### Crystals that contain zinc screened for a target maximum zone-centre phonon frequency without LO shift

The task is to find a crystal among 11 crystals that contain zinc whose maximum zone-centre phonon frequency without LO shift is 451.6 cm⁻¹. A deviation of 10.0 cm⁻¹ is allowed. We calculate one candidate after another with SevenNet-l3i5 in SevenNet. We start from known values. The table shows the bulk modulus of each candidate, taken from earlier calculations.

\begin{tabular}{lrr}
\hline
candidate & structure & bulk modulus (GPa) \\
\hline
MgZnCdS3 & P3m1 & 57.7 \\
Zn3TeO6 & R3 & 140.4 \\
ZnCr4SiC2 & P-6m2 & 183.5 \\
Li2ZnCdF6 & R3 & 52.7 \\
MgZn2CdO4 & P3m1 & 114.4 \\
CaZn3O4 & P3m1 & 108.5 \\
ZnAl2Ga2Pt & R3m & 86.4 \\
Zn5Cd2SeS6 & R3m & 62.2 \\
MgZnHg3Te5 & Cm & 35.7 \\
MgZn2SnO4 & C2/m & 94.0 \\
CaZn2Ga2 & P4/nmm & 57.7 \\
\hline
\end{tabular}

Earlier data on crystals that contain zinc help here. In these, the maximum zone-centre phonon frequency without LO shift is mostly higher where the bulk modulus is higher. This tells us which candidate to try.

The first candidate is ZnAl2Ga2Pt. Its maximum zone-centre phonon frequency without LO shift comes out as 262.8 cm⁻¹. Too low. We move to a higher bulk modulus and choose Zn3TeO6 (140.4 GPa). The result is 651.4 cm⁻¹. The last two results give a linear estimate. The target should lie at a bulk modulus of about 112.6 GPa. Among those left, MgZn2CdO4 is closest at 114.4 GPa. It yields 568.0 cm⁻¹. The last result is too high. We therefore try MgZn2SnO4, whose bulk modulus of 94.0 GPa is lower. This gives 452.9 cm⁻¹. The result is close enough to the target. This crystal is the answer.